### Formation energy search among crystals of space group P-3m1 that contain oxygen

Candidates: 9 crystals of space group P-3m1 that contain oxygen. Target formation energy -1.09 eV/atom ± 0.05 eV/atom. One calculation per candidate, PBE+D3(BJ), Quantum ESPRESSO. From earlier calculations, volume per atom is already available for each candidate:

| candidate | volume per atom (Å³) |
|---|---|
| GeO2 | 11.27 |
| In2Cd2O5 | 13.41 |
| CdAu2GeO4 | 13.51 |
| CdH2O2 | 9.97 |
| CaH2O2 | 10.64 |
| CdCu2SnO4 | 12.98 |
| MgH2O2 | 7.97 |
| Li2Ag4O3 | 12.47 |
| Cd2Au2O5 | 12.98 |

Earlier results for crystals of space group P-3m1 that contain oxygen show that a larger volume per atom mostly goes with a higher formation energy. This guides the choice of candidates here.

1. Run 1, MgH2O2: formation energy -1.79 eV/atom.
2. This is too low, so the next candidate has a larger volume per atom: CdH2O2, with 9.97 Å³. It gives -1.07 eV/atom.

That meets the target of -1.09 eV/atom, so this crystal is the one looked for. Stopped after two runs.